The question addressed here is at which biaxial strain in the (100) plane the band gap of LaYV2O8 (I-4) equals 2.75 eV to within 0.01 eV. Calculations with PBEsol in GPAW 26.7.0 are used to answer it. The available runs are restricted to the settings -3, -2, -1 and 0 %.

The search starts at -2 %, where the result is 2.69 eV.
The value is too low, but one run alone does not indicate the direction of change, so a second run follows at -3 %, giving 2.65 eV.
Since the last step increased the distance to the target, the setting is changed to -1 %, on the opposite side. The result is 2.73 eV.
Moving further in the same direction, to 0 %, gives 2.75 eV, since the previous step was insufficient.
This lies within the tolerance, and the search is complete after four runs.